# Finding the strain along [111] under uniaxial stress that gives WO3 (ReO3 type) a desired density

At which strain along [111] under uniaxial stress does the density of WO3 (ReO3 type) come to 6.697 g/cm³, within a tolerance of 0.004 g/cm³? To answer this, a series of MACE-MPA-0 calculations was run in MACE 0.3.16. Calculations are available only at -2.4, -1.2, 0, +1.2 and +2.4 %, so the answer can be given only in terms of these settings.

The first run, at +1.2 %, gives 6.666 g/cm³.

The value obtained so far is too low, and since stretching a crystal usually lowers its density, the next run was placed at −1.2 %, which gave 6.709 g/cm³.

A linear estimate from the two latest runs gives about −0.5 % for the target, and the nearest available setting, 0 %, produces 6.687 g/cm³.

The search ends without a setting that meets the tolerance. The target of 6.697 g/cm³ lies between the results at the neighbouring settings −1.2 % and 0 %, yet neither comes close enough, the nearer being 0 % with 6.687 g/cm³. A straight line between the two results would reach the target at about −0.5 %.